At which pressure does the mean nearest-neighbour distance of AlSb (R-3m) come to 3.012 Å, within 0.005 Å? I settle this with PBEsol calculations in Quantum ESPRESSO. The set of settings I can compute is fixed to 0, 2, 4 and 6 GPa, and no other setting can be checked.

At 4 GPa, the first calculation yields 3.027 Å. The last run left the value too high. Given that pressure usually brings the atoms closer together, the next setting should be 6 GPa. With it I get 3.003 Å. I stop here with no setting inside the tolerance. The results for the adjacent settings 4 GPa and 6 GPa lie on either side of 3.012 Å. Of these, 6 GPa comes closer, at 3.003 Å. Interpolating linearly between them, I would expect the target at about 5.3 GPa.